**Screening crystals that contain rubidium for a target minimum direct gap**

Problem: which of 15 crystals that contain rubidium has a minimum direct gap of 2.603 eV, to within 0.200 eV? We calculate the minimum direct gap with PBE0@PBE in GPAW 26.7.0, one candidate at a time. Keep in mind that the geometries come from a PBE relaxation carried out beforehand. Below is the mean atomic mass of each candidate, known before the search starts.

| candidate | structure | mean atomic mass (u) |
|---|---|---|
| Rb6PbO5 | I4mm | 66.7 |
| RbHO | Cmcm | 34.2 |
| RbAuSe | Cmcm | 120.5 |
| Rb4AgCl5 | Immm | 62.7 |
| Rb3BrCl2 | P-3m1 | 67.9 |
| Rb2GeS3 | C2/m | 56.6 |
| RbBiO2 | R-3m | 81.6 |
| Rb2SiF6 | Fm-3m | 34.8 |
| Rb2TeCl6 | Fm-3m | 56.8 |
| CsRbMg2Cl6 | P-6m2 | 48.0 |
| RbAuC2N2 | R-3 | 55.7 |
| Rb2TeI6 | Fm-3m | 117.8 |
| Cs3RbF4 | Cmmm | 70.0 |
| Cs2Rb2Se3S3 | Cm | 77.0 |
| RbLiTa2O6 | Amm2 | 55.0 |

In earlier work on crystals that contain rubidium, crystals with a higher mean atomic mass mostly had a smaller minimum direct gap. We rely on this trend, within crystals that contain rubidium, to pick the next candidate. The first calculation, for Rb2TeCl6, gives 4.343 eV. The value exceeds the target, so Cs2Rb2Se3S3, with a higher mean atomic mass of 77.0 u, comes next and gives 2.687 eV. We have found the crystal we were looking for, after two runs.